# Crystals that contain thallium: locating a target maximum zone-centre phonon frequency without LO shift

Among 11 crystals that contain thallium, the one sought has a maximum zone-centre phonon frequency without LO shift of 422 cm⁻¹, allowing 50 cm⁻¹. Its maximum zone-centre phonon frequency without LO shift is obtained candidate by candidate with PET-MAD-S 1.6 in UPET. The mean atomic mass of each candidate is already known:

<table>
<tr><th>candidate</th><th>mean atomic mass (u)</th></tr>
<tr><td>Lu3TlC (Pm-3m)</td><td>148.3</td></tr>
<tr><td>Tl2BiSbTe4 (C2/m)</td><td>156.2</td></tr>
<tr><td>TlAgGeF6 (F-43m)</td><td>55.4</td></tr>
<tr><td>LiIn2TlC2 (P-6m2)</td><td>77.5</td></tr>
<tr><td>NbTlGeC (R3m)</td><td>95.5</td></tr>
<tr><td>Mg2ZnTl (F-43m)</td><td>79.6</td></tr>
<tr><td>ScTl4AgH8 (Cmmm)</td><td>69.9</td></tr>
<tr><td>LaTlHg2 (Heusler)</td><td>186.1</td></tr>
<tr><td>Na2TlWF6 (Fm-3m)</td><td>54.8</td></tr>
<tr><td>CsRbTlSbCl6 (F-43m)</td><td>75.7</td></tr>
<tr><td>GaTlAg2O4 (P-3m1)</td><td>69.2</td></tr>
</table>

Earlier results for crystals that contain thallium show that those with a higher mean atomic mass mostly have a lower maximum zone-centre phonon frequency without LO shift. This guides the choice among the candidates.

A first calculation, for ScTl4AgH8, yields 1704 cm⁻¹. Since the result exceeds the target, LaTlHg2 follows, its mean atomic mass being higher at 186.1 u. The result is 102 cm⁻¹. Linear estimate: a mean atomic mass near 162.9 u. The closest remaining candidate is Tl2BiSbTe4, at 156.2 u, with a result of 130 cm⁻¹. With the result too low, Lu3TlC is chosen for its lower mean atomic mass of 148.3 u. It returns 426 cm⁻¹. Here the crystal that was looked for is found, and no further candidates are needed.